For Zr3TiO8 (P-43m), the aim was to find the share of Zr replaced by Hf at which the volume per atom came to 11.087 Å³, to within 0.010 Å³. This was done by calculations with PBE, using Quantum ESPRESSO. Calculations could be performed at 0, 33.3, 66.7 and 100 %, and at these settings alone.

At 66.7 %, the first calculation yielded 11.010 Å³. The value was too low. Since one run alone did not indicate the direction, a second one followed at 100 %, giving 10.963 Å³.

A straight line through the two most recent runs met the target at roughly 12 %. Since 0 % was the nearest available setting, it was taken next. It gave 11.111 Å³. Since the results at 0 % and 66.7 % lay on either side of the target, 33.3 % was chosen next, between them. The value there was 11.060 Å³. Although the target of 11.087 Å³ lay between the results of the adjacent settings 0 % and 33.3 %, neither result fell within the tolerance. 0 % came closest, giving 11.111 Å³. Interpolating linearly between the two results, the target would have been reached at about 16 %.